Pressure as a handle on the band gap of Al4GaIn3O12 (R3)

The question here is which pressure brings the band gap of Al4GaIn3O12 (R3) to 4.607 eV, with a tolerance of 0.020 eV. The runs were done with HSE06 in VASP. All calculations start from structures relaxed with PBEsol. The set of possible settings is limited to 0, 5, 10 and 20 GPa.

Our first run is at 0 GPa. It yields 4.477 eV. Since the first run already used a setting at the edge of the range and gave too low a value, only one direction is left. The run with 10 GPa gives 4.729 eV. A linear estimate from the last two runs puts the target near 5.2 GPa. We run at 5 GPa, the closest setting available, and get 4.613 eV. This meets the target of 4.607 eV within the tolerance, so no further runs are needed. In total the search took three runs.